The task is to find the strain along [001] under uniaxial stress at which the minimum direct gap of ScInN2 (P4/mmm) reaches 1.247 eV, within 0.009 eV. This is determined by calculations with r2SCAN in the unnamed plane-wave code. Runs are limited to 0, +1, +2 and +3 %.

The search starts at 0 %, with a result of 1.355 eV. Because the first run was made at an end setting and gave a value above the target, the search can continue on one side only. The next run uses +1 % and gives 1.314 eV. A linear estimate from the last two points puts the target near +2.6 %. The run at +3 %, the closest available setting, gives 1.226 eV. The target is bracketed by +1 % and +3 %. A run at +2 %, which lies between the two, gives 1.270 eV. The search ends without a match. Between the adjacent settings +2 % and +3 % the result crosses the target of 1.247 eV, yet both results lie outside the tolerance. Best result: 1.226 eV, at +3 %. Estimated setting for 1.247 eV by linear interpolation: about +2.5 %.